Selecting from crystals that contain cadmium by longitudinal speed of sound

Which of 10 crystals that contain cadmium has a longitudinal speed of sound of 3.19 km/s? A deviation of up to 0.06 km/s is accepted. The longitudinal speed of sound is computed with r2SCAN in VASP, for one crystal after another.

The following table lists the mean nearest-neighbour distance of each candidate. These values come from earlier calculations.

| candidate | structure | mean nearest-neighbour distance (Å) |
|---|---|---|
| CdPt3 | Cu3Au type | 2.8360 |
| CdTe | P6_222 | 2.8743 |
| CaCd3 | Cu3Au type | 3.2629 |
| GaInCdSiAs4 | I-4 | 2.4472 |
| CdSnAs2 | P-4m2 | 2.6392 |
| ScCd | CsCl type | 3.0542 |
| HgCdSe2 | P4/mmm | 2.8583 |
| Mg4CdSe3S2 | I-4m2 | 2.5148 |
| Cd2TeSe | Pmn2_1 | 2.7022 |
| Ga2CdSiAs4 | I-42m | 2.4219 |

In earlier results for crystals that contain cadmium, the mean nearest-neighbour distance and the longitudinal speed of sound mostly move in opposite directions. Candidates with a larger mean nearest-neighbour distance are therefore expected to have a lower longitudinal speed of sound. This guides the choice.

The search starts with HgCdSe2. The result is 3.50 km/s. The target is lower than this result. The next choice is CdTe, whose mean nearest-neighbour distance is larger, at 2.8743 Å. It gives 3.26 km/s. The value exceeds the target. A crystal with a larger mean nearest-neighbour distance is chosen next: ScCd, at 3.0542 Å. It gives 4.58 km/s. ScCd breaks the expected tendency. Its result is further from the target than before. The mean nearest-neighbour distance is therefore not the only factor. Since the value is too high, the next crystal needs a larger mean nearest-neighbour distance. CaCd3 has a mean nearest-neighbour distance of 3.2629 Å. Its calculated value is 3.16 km/s. The sought crystal has been found. No further candidates are checked.